# A survey of crystals that contain manganese for a chosen maximum atomic spin moment

The task is to find, among 15 crystals that contain manganese, a crystal with a maximum atomic spin moment of 2.119 μB, give or take 0.100 μB. Calculations with PBEsol, carried out in CP2K 2026.2, are made for one candidate after another. It should be kept in mind that the geometries come from a prior relaxation with r2SCAN.

The table below lists, for each candidate, the density of states near the Fermi level obtained in earlier calculations.

| candidate | structure | DOS within 0.2 eV of the Fermi level (states/eV per atom) |
|---|---|---|
| LuMn2Si2 | I4/mmm | 0.6 |
| VMnO3 | R3c | 0.6 |
| MnHO2 | Cmcm | 0.3 |
| ZrMn2 | cubic Laves | 1.1 |
| MnPtGe | P4_2/mmc | 0.5 |
| MnFe | CsCl type | 1.2 |
| SrMnInO4 | I4mm | 0.3 |
| MnRhAs | P-62m | 0.7 |
| MnPtAs | P4_2/mmc | 0.4 |
| Mn2As | P4/nmm | 0.9 |
| Mn2SiGe | P2_1 | 0.6 |
| MnFe3Co2 | P-3m1 | 0.7 |
| MnFe2CoPt2 | P4/mmm | 0.5 |
| MnPtSb | P4_2/mmc | 0.4 |
| Mn4GeTe5 | R-3m | 0.3 |

Since earlier results for crystals that contain manganese show that a higher density of states near the Fermi level mostly goes with a smaller maximum atomic spin moment, the density of states near the Fermi level of each candidate serves as a guide in choosing which one to try.

1. Taking SrMnInO4 first, we obtain 3.421 μB.
2. That result is too high, so a crystal with a higher density of states near the Fermi level comes next: LuMn2Si2, whose density of states near the Fermi level is 0.6 states/eV per atom. It gives 2.159 μB.

This crystal is therefore the one the search was looking for.